Target: a density of 5.70 g/cm³, within 0.01 g/cm³, for Sr3HfTi2O9 (P4/mmm). Setting varied: biaxial strain in the (001) plane. Method: PET-OMat-S in UPET 0.3.1. Only the settings 0, +0.75, +1.5 and +2.25 % can be computed.

At 0 %, the first run yields 5.82 g/cm³.

The value so far is too high. Since stretching a crystal usually lowers its density, the next run uses +0.75 %, which gives 5.76 g/cm³.

The linear estimate from the last two runs is about +1.50 %. The closest setting available is +1.5 %, which gives 5.70 g/cm³.

This matches the target within the tolerance. The search ends here, after three runs.

For reference, the full set of runs follows in chronological order.

| strain (%) | density (g/cm³) |
|---|---|
| 0 | 5.82 |
| 0.75 | 5.76 |
| 1.5 | 5.70 |